**Finding the right biaxial strain in the (001) plane for a chosen mean nearest-neighbour distance in BaZrSb6 (C2/m)**

The goal is a mean nearest-neighbour distance of 2.9905 Å for BaZrSb6 (C2/m), give or take 0.0006 Å. The question is what biaxial strain in the (001) plane gets there. We use PBE calculations in VASP 6.6.1 to find out. Runs were possible at a fixed set of settings only. These were -2.4, -1.2, 0, +1.2 and +2.4 %.

A first calculation at 0 % gives 2.9825 Å. It is known that stretching a crystal usually moves its atoms apart. With the value too low, the search turns to +2.4 %. The result there is 2.9904 Å. That meets the target of 2.9905 Å, so the search is over.